Picking a crystal by its volume per atom from crystals of two elements

Our task is to find, among 11 crystals of two elements, a crystal whose volume per atom is 19.0 Å³, within 0.7 Å³. We use PBE in VASP 6.6.1 and calculate one candidate after another. Here is the mean atomic mass of each candidate, which is already known:

\begin{tabular}{lrr}
\hline
candidate & structure & mean atomic mass (u) \\
\hline
AlO2 & P6/mmm & 19.66 \\
B5P & P4mm & 14.17 \\
MoSi2 & fluorite & 50.71 \\
CdIr & P6/mmm & 152.31 \\
SiF5 & P6/mmm & 20.51 \\
HfN & P-6m2 & 96.25 \\
Ti2C & P4/nmm & 35.91 \\
Al2Ru3 & P-3m1 & 71.43 \\
Hf3H8 & P6/mmm & 49.41 \\
Hf4Br & F-43m & 158.77 \\
Ca4Pt3 & Pm-3m & 106.51 \\
\hline
\end{tabular}

Earlier results tell us something useful about crystals of two elements: when the mean atomic mass is higher, the volume per atom is mostly larger as well. This guides which candidate we pick.

1. We start with Hf3H8. Its volume per atom comes out as 9.9 Å³.
2. To bring the value up, we go to a crystal with a higher mean atomic mass: Ca4Pt3, at 106.51 u. This gives 27.9 Å³.
3. A linear estimate based on the last two results points to a mean atomic mass of about 78.28 u. We pick Al2Ru3, whose mean atomic mass of 71.43 u is nearest among the remaining crystals, and get 15.0 Å³.
4. With a straight line through the last two results, the target should be at a mean atomic mass of about 82.31 u. Nearest to that among the rest is HfN, at 96.25 u, which gives 16.4 Å³.

Here the search comes to an end without a hit. To see why, look at the range: based on what we have computed and the rule behind the search, the mean atomic mass should sit between 96.25 u and 106.51 u. Every candidate still left lies outside it. Of the crystals we did compute, HfN came closest, with 16.4 Å³.